To find a crystal among 9 films that contain selenium whose ionisation energy equals 4.74 eV within 0.06 eV, we calculated the ionisation energy candidate by candidate using PBEsol in SIESTA. Structural relaxation had been carried out separately with HSE06 before the properties were computed. The table below lists the band gap of each candidate, as known from earlier calculations.

\begin{tabular}{lrrr}
\hline
candidate & crystal structure & film & band gap (eV) \\
\hline
HfCu2Se3(110) & C2/m & 7.5 Å & 1.30 \\
Zn3Hg2Se5(100) & Imm2 & 6.2 Å & 1.59 \\
Mg6Se5S(010) & C2/m & 11.5 Å & 1.25 \\
Pb5Te3Se2(11-20) & R-3m & 8.9 Å & 1.03 \\
MgSn2Pb2Se5(010) & Imm2 & 12.0 Å & 0.70 \\
Ag2SiSe3(010) & Cmc2\_1 & 10.8 Å & 1.18 \\
Sr5TeSe4(001) & I4/m & 6.3 Å & 2.64 \\
MgZnSe2(110) & I-42d & 6.2 Å & 2.53 \\
Zn4CdTeSe4(11-20) & R3m & 4.1 Å & 2.66 \\
\hline
\end{tabular}

Earlier results for films that contain selenium link a larger band gap to a higher ionisation energy in most cases, and this tendency served as a guide in choosing among them.

The initial calculation, for MgSn2Pb2Se5(010), gives 4.23 eV. This is below the target, so we turned to a crystal with a larger band gap, namely HfCu2Se3(110) (1.30 eV), which gives 5.35 eV. A straight line through the last two results puts the target at a band gap of about 0.97 eV. Of the candidates left, Pb5Te3Se2(11-20) comes nearest, with 1.03 eV. It gives 4.77 eV. This candidate is accordingly the crystal in question, which brought the search to an end.